Selecting from crystals that contain silicon by minimum direct gap

Among 12 crystals that contain silicon, we look for a minimum direct gap of 8.21 eV, allowing 0.30 eV. Candidates are calculated one after another with r2SCAN0 in VASP 6.6.1. The crystal structures were relaxed beforehand with PBEsol.

The table below gives the known mean atomic mass of every candidate.

```
candidate  structure  mean atomic mass (u)
SiGe5           Imm2                    65
Cs2SiS4         C2/m                    60
SiGeO4        I4_1md                    27
SnSiO4         F-43m                    35
ZrSiO4            P2                    31
Si9Ge           Imm2                    33
SiGe7           P3m1                    67
Cs2SiSe4        C2/m                    87
SiCO4         I4_1md                    17
SiO2        P4_2/mnm                    20
SiGeO4          Cmmm                    27
MoSi2         P6_222                    51
```

We are guided by a trend from earlier results for crystals that contain silicon: a higher mean atomic mass mostly comes with a smaller minimum direct gap.

The first candidate is ZrSiO4, with a minimum direct gap of 7.44 eV. Since the value falls short, we try SiGeO4 (I4_1md), whose mean atomic mass is lower at 27 u. It gives 6.38 eV. Against expectation, SiGeO4 (I4_1md) moved the result away from the target. The mean atomic mass is clearly only part of the picture, and we continue. Since the value falls short, we try SiCO4, whose mean atomic mass is lower at 17 u. It gives 8.25 eV. With this result the crystal meets the target of 8.21 eV, and we stop after three runs.